Here we look for the biaxial strain in its plane at which the ionisation energy of PtSe2 (single layer) equals 5.712 eV, within 0.004 eV, based on PBE calculations in GPAW. Runs are available only at the following settings: 0, +1.2, +2.4 and +4.8 %.

The first calculation is done at 0 % and comes out at 5.721 eV. A first run at the edge of the range gave too high a value. There is nothing further out to try, so the search moves inward to +2.4 %, which yields 5.673 eV. The results at 0 % and +2.4 % bracket the target. A run at +1.2 %, in between, gives 5.711 eV. The result lies within the tolerance, and the search is finished.